Films that contain oxygen: identification of a crystal with a specified net spin moment per atom

Which of 11 films that contain oxygen has a net spin moment per atom of 0.65 μB within 0.06 μB? To answer this, the net spin moment per atom was calculated candidate by candidate using PBEsol in SIESTA 5.4.2.

Values of the density of states near the Fermi level from earlier calculations are collected below for all candidates.

```json
[
  {"candidate": "Fe2O3(10-11)", "crystal structure": "R-3c", "film": "7.8 Å", "DOS within 0.2 eV of the Fermi level (states/eV per atom)": 0.625},
  {"candidate": "V2O3(0001)", "crystal structure": "R-3c", "film": "9.5 Å", "DOS within 0.2 eV of the Fermi level (states/eV per atom)": 0.553},
  {"candidate": "CoPdO2(11-20)", "crystal structure": "R-3m", "film": "7.0 Å", "DOS within 0.2 eV of the Fermi level (states/eV per atom)": 0.554},
  {"candidate": "Mn2CoO3(110)", "crystal structure": "–", "film": "9 Å, Co at the surface", "DOS within 0.2 eV of the Fermi level (states/eV per atom)": 0.692},
  {"candidate": "MoO2(001)", "crystal structure": "P4_2/mnm", "film": "6.3 Å", "DOS within 0.2 eV of the Fermi level (states/eV per atom)": 0.321},
  {"candidate": "CdCoO2(10-10)", "crystal structure": "R-3m", "film": "4.4 Å", "DOS within 0.2 eV of the Fermi level (states/eV per atom)": 0.646},
  {"candidate": "CrO2(100)", "crystal structure": "P4_2/mnm", "film": "8.8 Å", "DOS within 0.2 eV of the Fermi level (states/eV per atom)": 0.364},
  {"candidate": "Mg3CoO4(110)", "crystal structure": "–", "film": "12 Å, Co at the surface", "DOS within 0.2 eV of the Fermi level (states/eV per atom)": 0.326},
  {"candidate": "VGeO4(100)", "crystal structure": "Cmmm", "film": "12.7 Å", "DOS within 0.2 eV of the Fermi level (states/eV per atom)": 0.251},
  {"candidate": "TiRuO4(010)", "crystal structure": "Cmmm", "film": "13.2 Å", "DOS within 0.2 eV of the Fermi level (states/eV per atom)": 0.547},
  {"candidate": "Fe2NiO3(001)", "crystal structure": "–", "film": "13 Å, Fe at the surface", "DOS within 0.2 eV of the Fermi level (states/eV per atom)": 0.675}
]
```

Within films that contain oxygen, earlier results link a higher density of states near the Fermi level to a larger net spin moment per atom in most cases. The candidates were chosen on this basis. Starting with Mg3CoO4(110), the net spin moment per atom comes out as 0.37 μB. Too low. Moving to a higher density of states near the Fermi level, the next candidate is CrO2(100) (0.364 states/eV per atom), which yields 0.67 μB. The result matches the target of 0.65 μB within the tolerance, so this is the crystal sought.